### Volume per atom of Cd2HgTe2S (Imm2) as a function of strain along [001] under uniaxial stress

Sought here is the strain along [001] under uniaxial stress at which Cd2HgTe2S (Imm2) attains a volume per atom of 30.696 Å³, within 0.010 Å³, as calculated with Stillinger-Weber in LAMMPS 22 Jul 2025. For this search, the permitted settings are -1.6, -0.8, 0, +0.8 and +1.6 % and no others.

Starting at -1.6 %, the calculation yields 30.549 Å³. It is known that stretching a crystal usually gives it more volume. As the current value is too low, the next setting is -0.8 %, and it gives 30.620 Å³.

The last two runs, joined by a straight line, point to about +0.06 %. Taking the nearest setting, 0 %, gives 30.691 Å³. The target of 30.696 Å³ is met within the tolerance, and no further runs are needed.